A hunt through crystals of four elements for a given Young's modulus

We look among 11 crystals of four elements for a Young's modulus of 345.1 GPa, within 10.0 GPa. The Young's modulus is computed for a single candidate at a time, using PBEsol in VASP 6.6.1.

Earlier calculations supply one number per candidate: its mean nearest-neighbour distance. The table gives these numbers.

| candidate | mean nearest-neighbour distance (Å) |
|---|---|
| Ga2InSb2P (I-4m2) | 2.57 |
| Sc2Al2GaN5 (R-3m) | 2.12 |
| K2NaRhF6 (Fm-3m) | 2.19 |
| NaLiB2C2 (P-6m2) | 1.90 |
| TiSi2SnO8 (Immm) | 1.83 |
| Al3GaSb3As (Amm2) | 2.57 |
| AlGaB2N4 (R3m) | 1.66 |
| ZrTa3Al2C2 (P3m1) | 2.35 |
| BaGe2PbO6 (Fm-3m) | 2.10 |
| AlGa3As2P2 (P-4m2) | 2.40 |
| TaNb2VN4 (Pmm2) | 2.16 |

Among crystals of four elements, a larger mean nearest-neighbour distance mostly goes with a lower Young's modulus, according to earlier results. The search uses this to pick the next candidate. The search begins with BaGe2PbO6. The calculation gives 279.7 GPa. To bring the value up, we need a smaller mean nearest-neighbour distance. NaLiB2C2 has 1.90 Å and gives 289.7 GPa. That falls short. Next is TiSi2SnO8, whose mean nearest-neighbour distance is smaller at 1.83 Å. The calculation yields 346.9 GPa. That matches the target of 345.1 GPa. The search ends here, after three runs.